Which of 9 crystals that contain aluminium has a formation energy of -0.72 eV/atom, within a tolerance of 0.06 eV/atom? To answer this, the formation energy is computed for each candidate in turn with MACE-MPA-0 in MACE 0.3.16.

The volumes per atom of the candidates are known from previous calculations and are given below.

```
candidate      structure  volume per atom (Å³)
Al3B3Bi2SbAs3         Cm                21.838
Al2GaAsN2           P2_1                14.132
Y2Al3BN6            P3m1                12.526
Al2In4Sb3As3          C2                30.408
AlGaInAs3           Imm2                25.474
Y2Sc3Al3N8            Cm                11.554
YAl2BiO6             R32                10.842
Al3Rh2Ru           P-3m1                13.497
Al2Ni2CuRu         P-4m2                15.419
```

Prior results for crystals that contain aluminium suggest that the formation energy is mostly higher where the volume per atom is larger, and the search makes use of this relation.

For Y2Al3BN6, the first candidate, the formation energy is found to be -0.98 eV/atom. The value lies below the target. The next candidate is therefore Al2GaAsN2, with a larger volume per atom of 14.132 Å³, and its calculation yields -0.71 eV/atom. This crystal is therefore the one sought, and the search concludes.